# Debye temperature of Si (diamond) as a function of share of Si replaced by Sn

The aim is the share of Si replaced by Sn at which Si (diamond) has a Debye temperature of 246.33 K, within 20.00 K. Runs with PBE in VASP 6.6.1 are used to find it. Runs are available only at 0, 12.5, 50, 75 and 100 %.

The first run, at 100 %, gives 193.34 K. Run one, at the end of the available range, fell short of the target. This left settings on a single side only. The next choice was 50 %, with a result of 317.79 K. By a straight line through the two latest values, the target lies at about 79 %. At 75 %, the nearest setting, the result is 238.35 K. The value is close enough to the target, so no further run is needed. The search took three runs.